The aim is to find, among 12 crystals of space group R3m that contain tin, one whose volume per atom is 18.7 Å³ within 0.5 Å³. Candidates are done one at a time, with PET-MAD-S 1.6 in UPET 0.3.1. The mean atomic mass of each candidate is listed below. These values are already known.

| candidate | mean atomic mass (u) |
|---|---|
| Si4Ge2SnC3 | 41.2 |
| SiSn3C | 79.2 |
| GeSn5C2 | 86.3 |
| GeSnTeS | 87.8 |
| HgSnN2 | 86.8 |
| Si7Ge2Sn | 46.1 |
| Ga3Pt2Sn | 119.7 |
| Ge2SnPb5C2 | 132.4 |
| GeSn2Pb | 129.3 |
| BaSnNCl | 76.4 |
| MgSnN2 | 42.8 |
| ZrGeSn3C3 | 69.5 |

For crystals of space group R3m that contain tin, earlier results link mean atomic mass and volume per atom. A higher mean atomic mass usually comes with a larger volume per atom. The next candidate is chosen on this basis. MgSnN2 goes first and gives 14.1 Å³. The result is below the target, so a crystal with a higher mean atomic mass comes next. This is ZrGeSn3C3, with 69.5 u. Its result is 18.9 Å³. This crystal is the one sought. No further candidates need checking.